### Finding the biaxial strain in the (10-10) plane that gives BaAg2S2 (P-3m1) a prescribed band gap

At what biaxial strain in the (10-10) plane does the band gap of BaAg2S2 (P-3m1) come to 0.839 eV? A result within 0.008 eV is accepted, and each run is made with PBE+D3(BJ) in GPAW. The crystal structures had been relaxed with PBEsol before these calculations were made. Calculations can be carried out at the following settings only: -3, -1.5, 0, +1.5 and +3 %.

First, the calculation is carried out at 0 %. The result is 0.915 eV. A value above the target is obtained, and a second point is needed to see the trend. At -3 %, the result is 0.928 eV. A step in the opposite direction is required, and so +1.5 % is chosen. It yields 0.838 eV. The required value, 0.839 eV, is reproduced within the tolerance, and the search is concluded.

In the table that follows, the runs are reproduced in the sequence in which they were carried out.

| strain (%) | band gap (eV) |
|---|---|
| 0 | 0.915 |
| -3 | 0.928 |
| 1.5 | 0.838 |